## Finding the biaxial strain in the (0001) plane that gives SrCa2As2 (P-3m1) the wanted maximum zone-centre phonon frequency without LO shift

At which biaxial strain in the (0001) plane does the maximum zone-centre phonon frequency without LO shift of SrCa2As2 (P-3m1) reach 233.3 cm⁻¹, within 1.0 cm⁻¹? We answered this with calculations using r2SCAN in the unnamed code. The available runs are restricted to -2.4, -1.2, 0, +1.2 and +2.4 %, and intermediate settings were not computed.

We started at 0 %, which gives 218.8 cm⁻¹. That falls short of the target. To learn which way to move, we ran a second calculation at -2.4 %, with a result of 232.9 cm⁻¹. The result falls within the tolerance, so no further runs are needed. In total the search took two runs.